In this protocol the longitudinal speed of sound of 11 crystals of space group R3m is calculated one crystal after the other with PET-OMat-S in UPET until one of them reaches 6.36 km/s within 0.08 km/s.

To guide the search, we use the mean atomic mass, which is known for each candidate and is shown below.

| candidate | mean atomic mass (u) |
|---|---|
| Al4InP4N | 36.1 |
| CaHfPN | 65.9 |
| AlGa4P4N | 44.4 |
| V2AlC | 35.2 |
| B5Sb3As2 | 56.9 |
| TiTaSiC | 67.2 |
| FeCo2Pd2 | 77.3 |
| TaVC2 | 64.0 |
| ZnSiAsP | 49.8 |
| ZnAlSbSe | 73.3 |
| In3B2As5 | 74.1 |

In earlier results for crystals of space group R3m, those with a higher mean atomic mass have mostly shown a lower longitudinal speed of sound, and the selection of candidates relies on this.

1. We begin with TiTaSiC, and the calculation gives 5.28 km/s.
2. Since the result lies below the target, we turn to a crystal with a lower mean atomic mass, namely ZnSiAsP at 49.8 u. It gives 5.09 km/s.
3. The result for ZnSiAsP moved away from the target, contrary to the rule of thumb, so the mean atomic mass is evidently not the only factor. The search continues nonetheless. Since the result lies below the target, we turn to a crystal with a lower mean atomic mass, namely V2AlC at 35.2 u. It gives 8.29 km/s.
4. By a straight line through the last two results, the target lies near a mean atomic mass of 44.0 u. AlGa4P4N comes closest among the rest (44.4 u) and gives 6.11 km/s.
5. The result is below the target, so we continue with Al4InP4N, a candidate with a lower mean atomic mass (36.1 u), and obtain 6.35 km/s.

With this value inside the tolerance, the crystal sought has been found, and the search ends after five runs.